## Finding the share of Te replaced by Se that gives Te (P3_121) a chosen band gap

I looked for the share of Te replaced by Se at which the band gap of Te (P3_121) reaches 0.978 eV, within 0.030 eV, by calculating it with PBE in VASP 6.6.1. Only 33.3, 66.7, 83.3 and 100 % can be used as settings.

At 33.3 %, the first calculation yields 0.359 eV. The value from the first run, taken at an end of the range, was too low. The settings left to try all lie on the same side of it. Of these, 66.7 % is next, with a result of 0.576 eV.

The last step went in the right direction but not far enough, so I continued to 100 %. It gives 0.999 eV. This falls within the tolerance, which ends the search after three runs. By interpolation between the runs, the value of exactly 0.978 eV corresponds to roughly 98.3 %.

The following table gives the complete sequence of runs described above.

```
share replaced (%)  band gap (eV)
33.3                        0.359
66.7                        0.576
100                         0.999
```